Among 10 crystals that contain boron, the task is to find a crystal whose mean nearest-neighbour distance is 2.4907 Å to within 0.0300 Å. The mean nearest-neighbour distance is calculated with LDA, in GPAW, candidate by candidate. The candidates are listed below with their mean atomic mass, which is already known.

\begin{tabular}{lrr}
\hline
candidate & structure & mean atomic mass (u) \\
\hline
In3BN4 & P3m1 & 51.4 \\
Al5BP6 & P31m & 27.6 \\
Al2In4B2Sb3As5 & P1 & 79.7 \\
BS & R-3m & 21.4 \\
BAs & P6\_3/mmc & 42.9 \\
ZrB2 & P6/mmm & 37.6 \\
AlIn2BSb4 & Pmm2 & 94.3 \\
MoB & WC type & 53.4 \\
Sc3SnB & Pm-3m & 52.9 \\
GaB3P2N2 & Pmm2 & 24.0 \\
\hline
\end{tabular}

Among crystals that contain boron, a higher mean atomic mass has mostly gone with a larger mean nearest-neighbour distance in earlier results. The choice follows this.

Candidate one is MoB: 2.2422 Å.

The last result is too low, so a crystal with a higher mean atomic mass comes next: Al2In4B2Sb3As5, at 79.7 u. It gives 2.3439 Å.

As the value is below the target, AlIn2BSb4 is chosen next for its higher mean atomic mass of 94.3 u. It yields 2.4920 Å.

Close enough to 2.4907 Å, so this crystal is the one looked for.